This section searches 10 crystals of space group I-42m that contain selenium for one whose Young's modulus is 36.21 GPa, within 1.00 GPa. Each candidate is calculated in turn with PET-OMAD-S in UPET 0.3.1.

Earlier calculations provide the mean nearest-neighbour distance for every candidate, as listed in the table.

| candidate | mean nearest-neighbour distance (Å) |
|---|---|
| TlCd2AgSe4 | 2.6196 |
| AlInTl2Se4 | 2.6705 |
| CdAg2GeSe4 | 2.4790 |
| NbCu3Se4 | 2.3860 |
| Cu2ZnSnSe4 | 2.4164 |
| ZnTl2GeSe4 | 2.6059 |
| CdAg2SiSe4 | 2.4199 |
| Zn2InAgSe4 | 2.4911 |
| Cu2HgSiSe4 | 2.3753 |
| AlCd2AgSe4 | 2.4883 |

Since earlier results for crystals of space group I-42m that contain selenium show that those with a larger mean nearest-neighbour distance mostly have a lower Young's modulus, the mean nearest-neighbour distance of each candidate offered a guide to where its Young's modulus would lie. AlCd2AgSe4 is calculated first. Its Young's modulus is 45.89 GPa. The result is too high. Turning to a larger mean nearest-neighbour distance, the next candidate is ZnTl2GeSe4 (2.6059 Å), which gives 37.30 GPa. A straight line through the last two results puts the target at a mean nearest-neighbour distance of about 2.6208 Å. Of the candidates left, TlCd2AgSe4 comes nearest (2.6196 Å), and it gives 42.15 GPa. With TlCd2AgSe4, the result moved in the wrong direction, so the mean nearest-neighbour distance does not fully determine the outcome. The search continues from here. With the value too high, a candidate with a larger mean nearest-neighbour distance follows. AlInTl2Se4, whose mean nearest-neighbour distance is 2.6705 Å, gives 36.22 GPa. The crystal therefore meets the condition, and no further candidates need to be checked.